This section identifies which of 12 films with (100) faces has a minimum direct gap of 3.627 eV, within 0.060 eV. The minimum direct gap is calculated for one candidate at a time with r2SCAN in VASP 6.6.1.

The table below lists the mean nearest-neighbour distance of each candidate, taken from earlier calculations.

| candidate | crystal structure | film | mean nearest-neighbour distance (Å) |
|---|---|---|---|
| SrAgSF(100) | P4/nmm | 6.1 Å | 2.4462 |
| MgSb2O6(100) | P4_2/mnm | 9.4 Å | 1.9588 |
| In5Sb3P2(100) | Imm2 | 8.9 Å | 2.6268 |
| Al2GaSb2As(100) | Imm2 | 4.3 Å | 2.4794 |
| NaSbO3(100) | Pnma | 11.0 Å | 2.0070 |
| InCd2CuS4(100) | I-42m | 5.6 Å | 2.3859 |
| Pb2SeS(100) | P4/nmm | 6.4 Å | 2.6986 |
| KMgBi(100) | P4/nmm | 12.2 Å | 3.1415 |
| Zn2CdSeS2(100) | I-4m2 | 5.9 Å | 2.3579 |
| ZrTiO4(100) | Pmma | 3.9 Å | 1.9007 |
| CsAuBr3(100) | I4/mmm | 3.8 Å | 2.6949 |
| Cd5Se4S(100) | Immm | 3.9 Å | 2.5682 |

Earlier calculations on films with (100) faces indicate that mean nearest-neighbour distance and minimum direct gap mostly move in opposite directions: a larger mean nearest-neighbour distance usually accompanies a smaller minimum direct gap. The candidates are chosen accordingly.

The initial calculation, for InCd2CuS4(100), yields 1.593 eV. This is too low, so a crystal with a smaller mean nearest-neighbour distance is taken next: MgSb2O6(100), whose mean nearest-neighbour distance is 1.9588 Å. It gives 2.300 eV. A result below the target calls for a crystal with a smaller mean nearest-neighbour distance. The next candidate, ZrTiO4(100) (1.9007 Å), gives 3.597 eV. The result matches the target of 3.627 eV within the tolerance, so this is the crystal that was looked for.